Among 11 aluminium vacancies in crystals that contain molybdenum, we looked for one with a defect formation energy of 1.63 eV, within 0.03 eV. The defect formation energy was calculated with PET-OMat-S in UPET, candidate by candidate.

Earlier calculations gave the maximum shift of a host atom of each candidate. The table lists them.

```
candidate    crystal structure                                                                             defect  max. shift of a host atom (Å)
Al5Mo                     R-3c                              Al vacancy (next to 10 Al and 2 Mo), cell of 35 atoms                           0.22
Ti3Al8Mo                  Imm2                                         Al vacancy (site 1 of 8), cell of 23 atoms                           0.09
TaNbAl12Mo2               Pmmm                                         Al vacancy (site 2 of 6), cell of 31 atoms                           0.08
Al10WMo                   P312                                         Al vacancy (site 5 of 5), cell of 35 atoms                           0.10
TaNb2Al12Mo               Pmmm                                         Al vacancy (site 6 of 6), cell of 31 atoms                           0.11
AlMoB                     Cmcm                                                       Al vacancy, cell of 29 atoms                           0.21
TiAl5CoMo               P4/mmm                               Al vacancy (next to 8 Al and 4 Mo), cell of 31 atoms                           0.10
Ti2NbAl12Mo               Pmmm                                         Al vacancy (site 3 of 6), cell of 31 atoms                           0.13
TiAl10Mo                  P312                                         Al vacancy (site 3 of 5), cell of 35 atoms                           0.12
AlMo3                    Pm-3n                                                       Al vacancy, cell of 31 atoms                           0.04
TiAl4Mo                   Amm2  Al vacancy (site 2 of 4), −1% biaxial strain in the (010) plane, cell of 35 atoms                           0.14
```

We relied on a trend seen in aluminium vacancies in crystals that contain molybdenum. Where the maximum shift of a host atom was larger, the defect formation energy was mostly lower. The next candidate was picked on that basis.

The search began with the Al vacancy in TaNb2Al12Mo, which gave 1.95 eV. The result was above the target. We chose the Al vacancy in TiAl4Mo, whose maximum shift of a host atom was larger at 0.14 Å. It gave 1.30 eV. A straight line through the last two results put the target at a maximum shift of a host atom of about 0.12 Å. Of the crystals left, the Al vacancy in TiAl10Mo came nearest, with 0.12 Å. It gave 1.65 eV. This was the one. It met the target of 1.63 eV, and the search ended after three runs.